This report follows a search among 10 sheets that contain chlorine. The target is a work function of 6.75 eV within 0.06 eV, and we calculate each candidate with rev-vdW-DF2 in VASP 6.6.1. The candidates and their mean nearest-neighbour distances, known from earlier calculations, appear in the table.

| candidate | form | mean nearest-neighbour distance (Å) |
|---|---|---|
| FeRuCl6 | single layer | 2.3526 |
| MnFeCl4 | single layer | 2.4794 |
| TiCl3 | single layer | 2.4136 |
| FeCl2 | 4 layers | 2.4493 |
| YCl | 3 layers | 2.7638 |
| CoSnCl6 | single layer | 2.4199 |
| FeClO | 2 layers | 2.0489 |
| FeCuCl4 | single layer | 2.3917 |
| CuCl2 | 3 layers | 2.2859 |
| In2SbCl | 2 layers | 2.8232 |

Earlier results for sheets that contain chlorine show that those with a larger mean nearest-neighbour distance mostly have a smaller work function, and this guides the choice.

The search begins with FeCuCl4. Its work function is 6.38 eV.

We are below the target and move to a smaller mean nearest-neighbour distance: CuCl2, at 2.2859 Å, yields 6.72 eV.

This crystal meets the criterion, and the search closes.